The search for a given effective electron mass among crystals of four elements

Among 15 crystals of four elements, one with an effective electron mass of 0.48 mₑ within 0.05 mₑ is sought. Candidates are calculated one after the other with r2SCAN using the unnamed plane-wave code. The crystal structures used in these calculations had previously been relaxed with PBEsol.

The following table lists the band gap of the candidates, taken from earlier calculations.

<table>
<tr><th>candidate</th><th>structure</th><th>band gap (eV)</th></tr>
<tr><td>Ba2SnPbO6</td><td>I4/m</td><td>0.71</td></tr>
<tr><td>ZnCd2HgSe4</td><td>Cm</td><td>0.34</td></tr>
<tr><td>SiSn2CO8</td><td>P3m1</td><td>1.89</td></tr>
<tr><td>TiSi3Sn2O12</td><td>P2</td><td>4.04</td></tr>
<tr><td>LaLuAl2O6</td><td>P4/nbm</td><td>4.02</td></tr>
<tr><td>GaTlTeSe</td><td>Ama2</td><td>0.68</td></tr>
<tr><td>Ba3ZrTi2O9</td><td>P4/mmm</td><td>2.21</td></tr>
<tr><td>Sr2MnGeO6</td><td>P-3m1</td><td>2.43</td></tr>
<tr><td>SrSc2TiO6</td><td>R32</td><td>2.61</td></tr>
<tr><td>K2NbSbO6</td><td>Pmm2</td><td>1.30</td></tr>
<tr><td>SrSc2ZrO6</td><td>Pmc2_1</td><td>4.10</td></tr>
<tr><td>V2AlGaSe8</td><td>C2</td><td>0.37</td></tr>
<tr><td>Cs2GePbCl6</td><td>Fm-3m</td><td>1.55</td></tr>
<tr><td>RbCuH2O2</td><td>C2</td><td>2.69</td></tr>
<tr><td>SrZnTeO</td><td>Cmcm</td><td>0.94</td></tr>
</table>

As earlier results for crystals of four elements show, those with a larger band gap mostly have a larger effective electron mass as well, and this relationship informs the order in which candidates are examined.

Starting with Sr2MnGeO6, the calculated effective electron mass is 2.08 mₑ.

To lower the result, a candidate with a smaller band gap is selected, namely ZnCd2HgSe4 (0.34 eV). It yields 0.08 mₑ.

A straight line through the last two results places the target at a band gap of about 0.76 eV. Of the remaining candidates, Ba2SnPbO6 comes nearest, with 0.71 eV, and it gives 0.29 mₑ.

A linear estimate from the last two results puts the target near a band gap of 1.04 eV. The closest remaining candidate is SrZnTeO (0.94 eV), which yields 0.37 mₑ.

Linear estimation from the two latest results indicates a band gap of about 1.26 eV. Of those remaining, K2NbSbO6 (1.30 eV) is the nearest, and it gives 0.27 mₑ.

This departs from the rule of thumb: the result for K2NbSbO6 lies further from the target, so factors other than the band gap must also play a part. Since the result falls short of the target, the next candidate is chosen with a larger band gap. This is SiSn2CO8, with a band gap of 1.89 eV, and its calculation yields 0.45 mₑ.

As this value is within the tolerance of the target, the search is concluded, and this crystal is the one sought.